Which of 8 crystals that contain tin has a minimum direct gap of 2.35 eV, within 0.09 eV? To find out, the minimum direct gap was calculated for one candidate after another with RPBE in GPAW. The crystal structures had already been relaxed with PBE before these calculations were done.

For each candidate, the known mean atomic mass is shown in the table below.

```
candidate      structure  mean atomic mass (u)
GeSnO4            Pmn2_1                  42.6
HfSi2SnO8             P3                  40.1
Sn2CO6              C222                  38.4
ZnCdSnO4            Pmma                  51.5
MgSnO2                Pm                  43.8
SiSn            wurtzite                  73.4
Si4GeSnN8             Pm                  29.7
BaSrCaMgSn2O8       P3m1                  46.8
```

Earlier results for crystals that contain tin show that those with a higher mean atomic mass mostly have a smaller minimum direct gap, and this was used to guide the choice of candidates.

For the first candidate, ZnCdSnO4, the minimum direct gap is 0.61 eV. As this is too low, a crystal with a lower mean atomic mass was needed, and Si4GeSnN8, at 29.7 u, gives 2.78 eV. Based on a straight line through the last two results, the mean atomic mass needed is about 34.0 u. The closest remaining candidate is Sn2CO6 (38.4 u), giving 1.71 eV. The search therefore ended without a match. On the basis of the results so far and the rule guiding the search, the crystal being sought should have a mean atomic mass between 29.7 u and 38.4 u, yet none of the untried candidates falls within that range. The closest result was that of Si4GeSnN8, at 2.78 eV.